## Adjustment of the maximum zone-centre phonon frequency without LO shift of InN (zinc blende) by variation of strain along [111] under uniaxial stress

Calculations with PET-OMat-S in UPET 0.3.1 were used to establish at which strain along [111] under uniaxial stress the maximum zone-centre phonon frequency without LO shift of InN (zinc blende) comes to 437 cm⁻¹, with a tolerance of 1 cm⁻¹. Of all conceivable settings, runs are possible only at -2, -1, 0, +1 and +2 %.

Starting at 0 % gave 434 cm⁻¹. A value below the target was obtained, and one run alone gives no direction, so -2 % was tried next, with the result 444 cm⁻¹. A linear estimate from the last two results places the target near -0.6 %. The closest available setting is -1 %, which gave 439 cm⁻¹. No setting meets the target. The target of 437 cm⁻¹ lies between the results for the neighbouring settings -1 % and 0 %, but neither is within the tolerance. The closest result, 439 cm⁻¹, was obtained with -1 %. Linear interpolation between the two results reaches the target at about -0.6 %.